Calculations with PBEsol in VASP are used to search 9 crystals of space group P4/nmm for one whose basal-plane thermal expansion coefficient at 300 K comes to 8 ×10⁻⁶/K, allowing a deviation of 1 ×10⁻⁶/K, with one candidate calculated at a time. Previous calculations supply the bulk modulus of all candidates considered here, which are listed in the following table.

\begin{tabular}{lr}
\hline
candidate & bulk modulus (GPa) \\
\hline
KCdSb & 24.82 \\
HfSiO & 190.77 \\
HfSiS & 149.05 \\
BaClF & 48.26 \\
TaSiAs & 174.54 \\
Mg2Ge & 52.80 \\
RbLiS & 27.16 \\
NaLiS & 37.41 \\
KLiS & 30.53 \\
\hline
\end{tabular}

Earlier results for crystals of space group P4/nmm show that those with a higher bulk modulus mostly have a smaller basal-plane thermal expansion coefficient at 300 K, and this trend guides the choice of candidates. For the first candidate, BaClF, the result is 26 ×10⁻⁶/K. Because the value exceeds the target, TaSiAs is tried next, since its bulk modulus of 174.54 GPa is higher. It returns 7 ×10⁻⁶/K. With this result, the crystal in question is identified as the one that was sought, after two runs in total.